## Which of the crystals of space group R3m came closest to the wanted minimum direct gap

In this example we had 10 crystals of space group R3m and wanted to find one with a minimum direct gap of 1.639 eV, within 0.100 eV. We calculated the minimum direct gap with revTPSS in VASP, one candidate at a time. We did not relax the structures in this step. They had already been relaxed with rev-vdW-DF2.

Before starting, we collected the known mean atomic mass of each candidate in a table.

```
candidate    mean atomic mass (u)
GeBi2Te2Se2                   129
SnPb4Te4S                     149
GeBiSbS4                       76
SnBiSbTe4                     137
NaScH2F2                       18
SnPbTeSe                      133
ScInH2F2                       33
GeSb2Se4                       90
KScH2F2                        21
Ge4SnTe4S                      95
```

Among crystals of space group R3m, a higher mean atomic mass had mostly gone together with a smaller minimum direct gap in earlier results. This pattern helped us decide which candidate to try.

1. As the first candidate we took GeBiSbS4. The result was 0.236 eV.
2. The result was below the target. We therefore picked ScInH2F2, with a lower mean atomic mass of 33 u, and got 1.610 eV.

We found our crystal: ScInH2F2, with 1.610 eV. In total we made two runs.